At which biaxial strain in the (010) plane does the mean nearest-neighbour distance of Si3Ge3N8 (C2) come to 1.7704 Å, within a tolerance of 0.0010 Å? This is established through calculations with PET-OMat-S using UPET 0.3.1. For this purpose, computations are limited to the values -2.4, -1.2, 0, +1.2 and +2.4 %.

At 0 %, the first run produces a value of 1.7728 Å. It is known that stretching a crystal usually moves its atoms apart. As the value at this stage is too high, the search proceeds to -2.4 %, which gives 1.7601 Å. As the target falls between the results for -2.4 % and 0 %, the next calculation is performed at -1.2 %, an intermediate setting. It returns 1.7660 Å. Although the results for the adjacent settings -1.2 % and 0 % enclose the target of 1.7704 Å, both lie outside the tolerance. Of the two, 0 % gives the closer value, 1.7728 Å. On a linear interpolation the target would be reached at about -0.4 %.